Share of Si replaced by Ge as a control on the transverse speed of sound of Si3Sn (Fmm2)

I sought the share of Si replaced by Ge at which the transverse speed of sound of Si3Sn (Fmm2) comes to 1.952 km/s with a tolerance of 0.040 km/s, running GFN1-xTB calculations in tblite 0.8.0 at several settings. Calculations are available only at the following settings: 0, 33.3, 66.7 and 100 %.

I started the search at 0 %, where the value comes out as 2.734 km/s. I began at one end of the range of settings, and the result there was too high. All remaining candidates lie on the opposite side, so the second run uses 33.3 %. It gives 2.365 km/s.

On a linear estimate from the last two runs, the target lies at about 71 %. The next run was therefore at 66.7 %, which is as close as the settings allow, and it gives 2.137 km/s. Drawing a straight line through the two most recent points, I expect the target at about 94 %. The nearest setting I can use is 100 %, giving 1.970 km/s. The result falls within the tolerance, and four runs were enough to reach it.